## Adjusting strain along [11-20] under uniaxial stress to reach a specified volume per atom in VB2 (P6/mmm)

For VB2 (P6/mmm), the strain along [11-20] under uniaxial stress is varied until the volume per atom comes to 7.79 Å³, within 0.01 Å³. The calculations use r2SCAN in the unnamed code. No settings other than -0.75, 0, +0.75 and +1.5 % can be run.

At 0 %, the result is 7.75 Å³.

Value too low. The correction follows from the fact that stretching a crystal usually gives it more volume, so +0.75 % is run next and gives 7.79 Å³.

This is within the tolerance, and the search ends after two runs.